# A density of states near the Fermi level to order: picking from crystals of space group F-43m

To find which of 9 crystals of space group F-43m reaches a density of states near the Fermi level of 1.795 states/eV per atom, to within 0.050 states/eV per atom, the candidates go through LDA calculations in FLEUR one at a time. The structures themselves come from an earlier relaxation with PBE. We already have the mean atomic mass of each crystal, as listed here.

| candidate | mean atomic mass (u) |
|---|---|
| NbNiWMo | 108 |
| TiCo4W | 78 |
| InAuPtSn | 156 |
| Ni2CuSn | 75 |
| TiAlCo4 | 52 |
| AuPdPtSn | 154 |
| TiCo4Mo | 63 |
| AgPd2Sn | 110 |
| VFeCoGe | 60 |

Among crystals of space group F-43m, a higher mean atomic mass has mostly gone with a lower density of states near the Fermi level in earlier results, and the search uses this to pick candidates.

Calculated first, InAuPtSn yields a density of states near the Fermi level of 0.509 states/eV per atom.

Since the result is too low, the search turns to TiCo4Mo, whose mean atomic mass is lower at 63 u. Its result is 1.805 states/eV per atom.

The value lies within the tolerance, which makes this crystal the answer to the search.